# Finding the biaxial strain in the (010) plane that gives Al2GaInO6 (Cm) a chosen in-plane stress

This search looks for the biaxial strain in the (010) plane at which the in-plane stress of Al2GaInO6 (Cm) equals 5.351 GPa, to within 0.500 GPa. All runs are done with LDA in SIESTA. Only -1.5, -0.75, +0.75 and +1.5 % are possible as settings for the runs.

At −0.75 %, the first value is −2.674 GPa. So far the result is too low. It is known that more stretching needs more tensile stress. This points to +0.75 % as the next setting, which gives 2.674 GPa. A linear estimate from the last two runs points to about +1.50 %. The closest setting on offer is +1.5 %. It gives 5.216 GPa. That lies within the tolerance around the target of 5.351 GPa. The search stops here.